Among 14 crystals of three elements, we look for one whose density of states near the Fermi level comes to 0.442 states/eV per atom within 0.010 states/eV per atom, calculating the density of states near the Fermi level with PBEsol+D3 in GPAW for one candidate after another. It should be said that the structures were not relaxed in these calculations but had been relaxed beforehand with PBE.

The candidates are listed below together with their mean atomic mass, which is known already.

```
candidate  structure  mean atomic mass (u)
Ge2Sn3C        I-4m2                    86
InAlSb2         Pmm2                    96
Ga4AsN3         Pmm2                    49
GeSn2C          P3m1                    81
Si2GeC          P3m1                    35
LaZn2Si2        Imm2                    65
CaBe2Ge2      P4/nmm                    41
Cd2AsCl         R-3m                    84
AlInBi2         Pmmm                   140
LiBiS3          R-3c                    62
LiBC5           Amm2                    11
Mg3Cu3Bi4      P-43m                   110
GePb2C          P3m1                   125
Cu2NF          P-4m2                    40
```

Earlier results for crystals of three elements show that those with a higher mean atomic mass mostly have a higher density of states near the Fermi level as well, and this guides the choice among the candidates. A first calculation, for Ga4AsN3, gives 0.087 states/eV per atom. To raise the result, a crystal with a higher mean atomic mass is chosen, namely Mg3Cu3Bi4 at 110 u, and it yields 0.441 states/eV per atom. That agrees with 0.442 states/eV per atom within the tolerance, so this crystal is the one we were looking for.